## Finding the share of Ge replaced by C at which Ge5Sn3 (P-43m) reaches a target lattice parameter a

The question here is the share of Ge replaced by C at which the lattice parameter a of Ge5Sn3 (P-43m) comes to 4.9210 Å, within 0.0700 Å. It is answered by calculations with PBEsol in VASP. Calculations can be done at 0, 20, 60, 80 and 100 % and at no other setting.

At 20 %, the first run gives 5.7335 Å. This is too high, and one run does not show which way to go, so a second run is made at 80 %. It gives 4.9165 Å. With this value the target of 4.9210 Å is met, and no further run is needed.